The question addressed was which of 11 crystals that contain tin attains a transverse speed of sound of 3.465 km/s, within 0.100 km/s. The transverse speed of sound was calculated successively for single candidates, using MACE-MPA-0 with MACE.

The candidates are listed below together with their mean nearest-neighbour distance, taken from earlier calculations.

```
candidate        structure  mean nearest-neighbour distance (Å)
Si5SnN8                 Pm                               1.7585
GdAuSn        half-Heusler                               2.9390
GeSn2N4             P2_1/m                               1.9321
Si3SnO8                 P2                               1.7980
CoNi3Sn4              P2/m                               2.5901
Co3Cu3Sn2             R-3m                               2.5434
TiCo2SnO6               R3                               1.9918
Si3Ge5Sn2C10            C2                               1.9837
Si3SnC2             Cmc2_1                               2.0441
Ti2SnPbO6           P4/mmm                               2.1383
Si2GeSnO8             Cmmm                               1.8409
```

In earlier results for crystals that contain tin, candidates with a larger mean nearest-neighbour distance mostly showed a lower transverse speed of sound. The search is directed accordingly.

Si3Ge5Sn2C10 was calculated first, yielding a transverse speed of sound of 4.373 km/s. The value exceeds the target. Accordingly, Ti2SnPbO6, whose mean nearest-neighbour distance is larger at 2.1383 Å, was calculated next and yielded 3.531 km/s. The target of 3.465 km/s is thus met within the tolerance, and the search is concluded after two runs.